Here we search for the share of Se replaced by S at which the lattice parameter a of SbSeI (Pnma) equals 8.5466 Å to within 0.0100 Å, using PBE+D3(BJ) in VASP 6.6.1. The settings we can compute are limited to 0, 25, 50, 75 and 100 %.

The first run, at 75 %, gives 8.4906 Å. We are below the target but do not yet know which way to go, so we also run at 25 %. That gives 8.5874 Å.

From a straight line through the two latest points, the target should lie near 46 %. At 50 %, the nearest available setting, we get 8.5494 Å. With that, the result is within the tolerance and the search is done.